The question here is which of 8 crystals of space group Cmmm has a bulk modulus of 161 GPa, within 6 GPa. I calculated the bulk modulus for one candidate at a time with PBEsol in VASP 6.6.1.

Earlier calculations give the volume per atom for every candidate, as shown below.

| candidate | volume per atom (Å³) |
|---|---|
| BiAsO4 | 12.83 |
| SiTeO4 | 10.95 |
| ZrTi2C | 15.44 |
| CoCu3 | 11.07 |
| Pb4TeSe3 | 29.65 |
| Si3CO8 | 7.50 |
| Sn4TeSe3 | 27.50 |
| Ge4TeSe3 | 22.56 |

Earlier results show a tendency among crystals of space group Cmmm: a larger volume per atom mostly goes with a lower bulk modulus. This served as a guide for the choice.

I began with SiTeO4, which gave 206 GPa.

With the result too high, a larger volume per atom was called for, and BiAsO4 (12.83 Å³) came next, giving 161 GPa.

Its value matches the target of 161 GPa within the tolerance, so this is the crystal I was looking for.